Search over biaxial strain in the (0001) plane for a set volume per atom in TaNb2N3 (P-6m2)

The question is at what biaxial strain in the (0001) plane the volume per atom of TaNb2N3 (P-6m2) reaches 10.558 Å³, to within 0.050 Å³. It is answered by calculations with r2SCAN in VASP. Worth bearing in mind that runs are limited to -3, -1.5, 0, +1.5 and +3 %.

At +3 % the calculation returns 11.400 Å³.

0 % was chosen next because stretching a crystal usually gives it more volume and the last value was too high. It comes out at 10.848 Å³.

On a straight line through the last two results, the target would lie at about −1.6 %. The nearest setting to hand is −1.5 %. It gives 10.582 Å³.

That is near enough to 10.558 Å³. Search finished after three runs.